I searched 9 crystals that contain tantalum for a maximum zone-centre phonon frequency without LO shift of 644 cm⁻¹, allowing 20 cm⁻¹ either way, calculating one candidate at a time with MACE-MPA-0 in MACE. For all candidates the mean atomic mass was known beforehand, as listed here.

```
candidate   structure  mean atomic mass (u)
TaNbMnCr3         R3m                  80.8
TiTa3O8        P4/mmm                  59.9
ScTaO4          P-4m2                  48.3
Ta2W3            C2/m                 182.7
Ta2NbRuO8        Cmmm                  57.0
Ta3NbRu4       I4/mmm                 130.0
TaNb3CO3          R3m                  65.0
TaNb2Co8Mo      P-4m2                  77.8
TaNb3C4          Pmm2                  63.5
```

For crystals that contain tantalum, the earlier data suggest a pattern: the mean atomic mass and the maximum zone-centre phonon frequency without LO shift mostly move in opposite directions. So when I needed a lower maximum zone-centre phonon frequency without LO shift, I looked at candidates with a higher mean atomic mass. First I calculated TaNb2Co8Mo and got 319 cm⁻¹. Since the result was too low, the next candidate needed a lower mean atomic mass. I chose ScTaO4, with 48.3 u, and got 647 cm⁻¹. This crystal is the one I was looking for, so the search ends here.